**Reaching a target minimum direct gap in Al5GaN6 (P31m) through the strain along [0001] under uniaxial stress**

To find the strain along [0001] under uniaxial stress at which Al5GaN6 (P31m) has a minimum direct gap of 3.621 eV (within 0.006 eV), I ran PBEsol calculations in Quantum ESPRESSO. Calculations can only be done at -4.5, -3, -1.5 and 0 %.

I started at 0 %, which gives 3.684 eV. The opening run was at the limit of the settings and gave too high a value. All other settings are therefore on the same side, and −1.5 % came next. It returned 3.662 eV. From the last two runs, a linear estimate lands at about −4.3 %. At −4.5 %, the closest setting available, the result is 3.559 eV. Linearly, the last two runs point to about −2.7 %. The nearest setting is −3 %, and the calculation there gives 3.620 eV. With this result inside the tolerance, the search is complete after four runs.